The goal: among 12 crystals of three elements, find a band gap of 1.4 eV. Within 0.2 eV is fine. The band gap comes from HSE06, run in VASP 6.6.1, candidate by candidate. Before these runs, the structures had already been relaxed, using r2SCAN. For each candidate we already know the mean atomic mass. Here it is:

```
candidate,structure,mean atomic mass (u)
Hf3PbO8,Immm,72.56
CsSnI3,cubic perovskite,126.46
Zn2CdO3,P3m1,48.53
VInO4,Cmcm,38.29
Rb2TiCl6,Fm-3m,47.94
ZrHf3Se8,Pmmm,104.87
GaInAs2,P4/mmm,83.60
HfTiO4,Pc,48.39
SrCaTe2,R-3m,95.72
Cu2SnS3,Cm,57.00
MgSnS2,P4/mmm,51.78
Hf2N2O,P-3m1,80.20
```

We look at earlier results for crystals of three elements. Those with a higher mean atomic mass mostly show a smaller band gap. So we choose with that in mind.

1. First candidate: GaInAs2. Result: 0.0 eV.
2. Below target. Next is Cu2SnS3, whose mean atomic mass is lower, at 57.00 u. We get 0.0 eV.
3. The value is too low, so we move to a lower mean atomic mass. We take VInO4 (38.29 u) and get 4.7 eV.
4. Linear estimate: a mean atomic mass of about 51.43 u. Closest remaining: MgSnS2, at 51.78 u. Value: 0.0 eV.
5. The straight line through the last two results hits the target near 47.76 u in mean atomic mass. Of the crystals left, Rb2TiCl6 is nearest, with 47.94 u. It comes out at 3.5 eV.
6. That's above the target. We go for a higher mean atomic mass: Zn2CdO3, with 48.53 u. Result: 1.4 eV.

1.4 eV for Zn2CdO3. That's close enough to 1.4 eV, and we stop after six runs.